The task: find the strain along [111] under uniaxial stress that gives ZnSe (zinc blende) a density of 5.400 g/cm³, within 0.005 g/cm³. We calculate with PBEsol in Quantum ESPRESSO 7.5. Only a fixed set of settings is available: -2, -1, 0, +1 and +2 %.

The first run, at 0 %, gives 5.373 g/cm³. Our current result is too low. Because stretching a crystal usually lowers its density, we choose -1 % next. That run gives 5.400 g/cm³. That is close enough to 5.400 g/cm³, and we stop here after two runs.